**Finding the share of K replaced by Cs at which K2ICl (P4/mmm) attains a chosen mean nearest-neighbour distance**

At what share of K replaced by Cs does K2ICl (P4/mmm) reach a mean nearest-neighbour distance of 3.47 Å, within 0.02 Å? I addressed this with a series of PET-OMAD-S calculations in UPET. Calculations can be carried out only at the following settings: 0, 25, 50, 75 and 100 %.

I started the search at 25 %, which gave 3.37 Å. The result is too low, but one point cannot show the direction of change, so I added a run at 75 %. This gave 3.48 Å. With this value inside the tolerance, I stopped the search after two runs in total.